Searching among crystals of space group P4/mmm for a given linear thermal expansion coefficient at 300 K

Which of the 15 crystals of space group P4/mmm has a linear thermal expansion coefficient at 300 K of 23.7 ×10⁻⁶/K, within 0.6 ×10⁻⁶/K? We calculate the linear thermal expansion coefficient at 300 K of one candidate after another with PET-OMAD-S in UPET. We begin from the shear moduli obtained in earlier calculations, shown for each candidate in the table that follows.

| candidate | shear modulus (GPa) |
|---|---|
| PtIr | 143.43 |
| Ti2CuRu | 65.32 |
| NbAlRu2 | 115.64 |
| AlPt5P | 78.05 |
| TiGa | 61.32 |
| ScZrRu2 | 71.31 |
| BaCaS2 | 30.14 |
| LaPbS2 | 19.43 |
| ZrNbC2 | 154.27 |
| TiNbRu6 | 105.52 |
| CaPbF4 | 29.31 |
| TiTa3C4 | 167.32 |
| ScZrN2 | 167.99 |
| Ti2AlRu | 50.32 |
| SrCa2BiN | 44.95 |

To decide which candidate to try, we rely on earlier results for crystals of space group P4/mmm, in which those with a higher shear modulus mostly have a smaller linear thermal expansion coefficient at 300 K.

1. The first candidate is TiTa3C4, whose linear thermal expansion coefficient at 300 K comes out at 5.3 ×10⁻⁶/K.
2. The value is too low. A lower shear modulus should help, so we take CaPbF4, whose shear modulus is 29.31 GPa, and obtain 23.9 ×10⁻⁶/K.

This crystal satisfies the target of 23.7 ×10⁻⁶/K, which ends the search.